This section looks for a quasiparticle mass enhancement of 1.018, to within 0.010, among 13 crystals of space group Cmcm. The quasiparticle mass enhancement of each candidate is computed separately with PBEsol+DMFT in w2dynamics. Structural relaxation was done separately, with r2SCAN, before these calculations. The calculations assume a paramagnet at 600 K.

The following table gives each candidate with its maximum lasting d-shell moment, taken from earlier calculations.

| candidate | max. lasting moment of a d shell (μB) |
|---|---|
| Rh2W | 0.07 |
| Al2Ru | 0.09 |
| VCo2SiGe | 1.70 |
| CrB | 0.22 |
| VSi2 | 0.22 |
| CaPdS2O | 0.19 |
| NiC | 0.09 |
| BaPdS2O | 0.13 |
| Ta3Mo | 0.10 |
| Ta3Ru | 0.05 |
| TiAl2 | 0.23 |
| MoSi2 | 0.07 |
| NbSi | 0.09 |

The choice is guided by earlier results for crystals of space group Cmcm, in which a larger maximum lasting d-shell moment mostly coincides with a larger quasiparticle mass enhancement.

1. For the first candidate, NbSi, the quasiparticle mass enhancement comes out as 1.093.
2. The result exceeds the target. The next candidate therefore has a smaller maximum lasting d-shell moment: Ta3Ru (0.05 μB), which gives 1.024.

With a result inside the tolerance, this is the crystal sought, found after two runs.